**The thickness of a film with (110) faces at which Cs2IBr (P4/mmm) reaches a target mean nearest-neighbour distance**

The question here is which thickness of a film with (110) faces sets the mean nearest-neighbour distance of Cs2IBr (P4/mmm) to 3.741 Å, within 0.004 Å, and we answer it with MACE-MPA-0 calculations in MACE. The available settings are 6.2, 9.3, 12.4 and 15.5 Å, and no others.

At 9.3 Å, the first run yields 3.803 Å. Since the result is too high and one run does not fix the direction, a second run follows at 15.5 Å. It gives 3.820 Å. We reverse direction and run at 6.2 Å, since the last step leads away from the target. This yields 3.740 Å. The result meets the target within the tolerance, and the search stops after three runs.

All runs discussed above appear below, listed in the order in which they ran.

| thickness (Å) | mean nearest-neighbour distance (Å) |
|---|---|
| 9.3 | 3.803 |
| 15.5 | 3.820 |
| 6.2 | 3.740 |